There are 9 films with (100) faces that contain oxygen to choose from. The aim is an electron affinity of 1.729 eV, within 0.100 eV. Candidates are calculated one after the other with PBEsol in the unnamed code.

Earlier calculations give the mean nearest-neighbour distance for every candidate. The following table lists them.

```
candidate        crystal structure    film  mean nearest-neighbour distance (Å)
KNa2AsO4(100)                I-42m  14.3 Å                                1.968
CdSO4(100)                  Pmn2_1  16.3 Å                                1.609
YTaO4(100)                    P2_1  15.3 Å                                2.008
Ca4Bi2O(100)                I4/mmm   4.7 Å                                2.635
SiGeN2O(100)                  P2_1   9.6 Å                                1.682
LaTaSiGeO8(100)              I-4m2   6.9 Å                                1.781
KLaTiO4(100)                P4/nmm   3.8 Å                                2.056
SiO2(100)                   Pna2_1   5.1 Å                                1.621
Sr2TiO4(100)                I4/mmm   7.7 Å                                2.067
```

For films with (100) faces that contain oxygen, earlier results indicate that the mean nearest-neighbour distance and the electron affinity tend to move in opposite directions. This informs which candidate to try.

The first candidate is SiGeN2O(100). Its electron affinity comes out as 3.899 eV. The value is too high. A larger mean nearest-neighbour distance is called for, so Sr2TiO4(100) comes next (2.067 Å). The result is 1.660 eV. This crystal meets the requirement, and the search ends.